Identifying a crystal with the required longitudinal speed of sound among crystals of space group Fd-3m

From a set of 10 crystals of space group Fd-3m, a crystal with a longitudinal speed of sound of 3.1 km/s is sought, with a tolerance of 0.1 km/s. The longitudinal speed of sound is computed for one candidate at a time using MACE-MPA-0 in MACE.

The following table lists the candidates and their known mean atomic mass.

```
candidate  mean atomic mass (u)
Sn2As2O7                  45.39
In3O4                     58.35
Lu2Ge2O7                  55.20
NaTe2O6                   41.58
CdNiO2                    50.78
LiInTe2                   94.24
Hf3N4                     84.50
Lu2Si2O7                  47.10
AuO2                      76.32
Si2Bi2O7                  53.28
```

The selection of candidates is guided by earlier results for crystals of space group Fd-3m, in which a higher mean atomic mass mostly goes with a lower longitudinal speed of sound.

Starting with Sn2As2O7, the result obtained is 6.5 km/s.

Since the result exceeds the target, the next candidate should have a higher mean atomic mass. Hf3N4, at 84.50 u, is selected and yields 5.3 km/s.

The value lies above the target. The search therefore moves to LiInTe2, whose mean atomic mass of 94.24 u is higher, and obtains 3.1 km/s.

This crystal meets the criterion, and no further candidates need to be examined.